This study searches for the thickness of a film with (100) faces that brings the density of states near the Fermi level of Ga3Co (P4_2/mnm) to 0.797 states/eV per atom, to within 0.010 states/eV per atom, using PBE calculations in VASP 6.6.1. Runs can be performed at 6.3, 9.4, 12.5 and 15.7 Å, and at no settings in between.

The search begins at 9.4 Å, with a result of 0.558 states/eV per atom. To learn which way the value moves, a second run is made at 15.7 Å, since the result so far is too low. This run gives 0.510 states/eV per atom.

The direction of the last step was wrong. Going to 6.3 Å, on the other side, gives 0.790 states/eV per atom. The value is close enough to the target, and the search ends after three runs.